# Pressure needed for a given lattice parameter a of AlBN2 (P-3m1)

This search looks for the pressure at which AlBN2 (P-3m1) has a lattice parameter a of 2.8593 Å, within 0.0010 Å. Each run uses PBE+D3(BJ) in GPAW. Runs are available only at 0, 1.5, 3, 4.5 and 6 GPa.

The search starts at 0 GPa. The result is 2.8756 Å.
So far the result is too high. Because pressure usually shortens the lattice parameters, the search moved to 1.5 GPa. That run gave 2.8698 Å.
A straight line through the last two runs reaches the target at about 4.2 GPa. The nearest available setting is 4.5 GPa. It gives 2.8599 Å.
No further runs are needed. The tolerance is met.